For CoPd4PtSi3 (Pm), I determine with PET-OMat-S calculations in UPET the share of Si replaced by Ge at which the lattice parameter a comes to 6.841 Å within 0.020 Å. I could only run calculations at 0, 33.3, 66.7 and 100 %, so the answer is restricted to these settings.

I begin at 66.7 %, where I find 6.499 Å. Since the result is too low and one run does not indicate the direction, I add a run at 100 %, which gives 6.834 Å. This is close enough to 6.841 Å to meet the tolerance, and I stopped there.